## Finding the pressure that gives Zn3Ge3P4F4 (Imm2) a chosen volume per atom

For Zn3Ge3P4F4 (Imm2), we search for the pressure that gives a volume per atom of 15.422 Å³, within 0.200 Å³, using PBE as implemented in GPAW 26.7.0. We compute this quantity only at 0, 1.5, 3 and 6 GPa.

The search begins at 0 GPa, which yields 19.261 Å³. Because pressure lowers the volume per atom and the present value is too high, we choose 3 GPa as the next setting. It gives 17.304 Å³. Drawing a straight line through the two latest results places the target at about 5.9 GPa. At the nearest setting, 6 GPa, we find 15.551 Å³. The result meets the tolerance, and no further runs are needed.

The runs appear below in the sequence in which we performed them.

```
pressure (GPa)  volume per atom (Å³)
0                             19.261
3                             17.304
6                             15.551
```